Which biaxial strain in the (010) plane brings the strain normal to the plane of Fe3Ni3Pt2 (Pmmm) to 1.1 %, within 0.1 %, was established by successive PBEsol calculations with VASP 6.6.1. Calculations are available only at -1, -0.5, +0.5 and +1 %, so the search is confined to these settings.

The search begins at +0.5 %, where the value is −0.5 %.

Because a crystal that is stretched in a plane usually gets thinner across it, a result that is too low points to the side of the range where −0.5 % lies, and the run at that setting gave 0.5 %.

From the last two runs, a linear estimate puts the target at roughly −1.10 %. The closest setting that can be used is −1 %, where the value is 1.1 %.

This is close enough to the target of 1.1 %, and the search ended after three runs.